# A search among crystals with the fluorite structure that contain fluorine for a chosen density

The search covered 10 crystals with the fluorite structure that contain fluorine, and the aim was a density of 3.27 g/cm³, within 0.10 g/cm³. The density was obtained for each candidate in turn with PET-OMat-S in UPET.

Already known for all candidates was the mean atomic mass, as shown in the following table.

| candidate | mean atomic mass (u) |
|---|---|
| CaF2 | 26.02 |
| SnF2 | 52.24 |
| BeF2 | 15.67 |
| TiF2 | 28.62 |
| MgF2 | 20.77 |
| SrF2 | 41.87 |
| CdF2 | 50.14 |
| PbF2 | 81.73 |
| BaF2 | 58.44 |
| ZnF2 | 34.46 |

Earlier results for crystals with the fluorite structure that contain fluorine had shown that those with a higher mean atomic mass mostly had a higher density, and this guided the choice.

A first calculation, for CdF2, gave a density of 6.03 g/cm³.

As the value was above the target, BeF2 was calculated next, having a lower mean atomic mass, 15.67 u. It gave 3.27 g/cm³.

The crystal examined last was accordingly the one being looked for.